The question is at which share of Hf replaced by Zr the lattice parameter a of HfSiO4 (P2) reaches 5.956 Å, within 0.003 Å. Calculations with SevenNet-0 in SevenNet answer it. Values can be obtained at 0, 33.3, 66.7 and 100 %, but not in between.

The search starts at 0 %. This gives 5.924 Å. Too low a result at the end of the range leaves only one direction open. The first run gave such a result. The next run therefore uses 33.3 %. It yields 5.940 Å. By a linear estimate from the last two runs, the target lies at about 67 %. The next run is at 66.7 %, the closest setting. It gives 5.958 Å. This meets the target of 5.956 Å within the tolerance. The search is complete.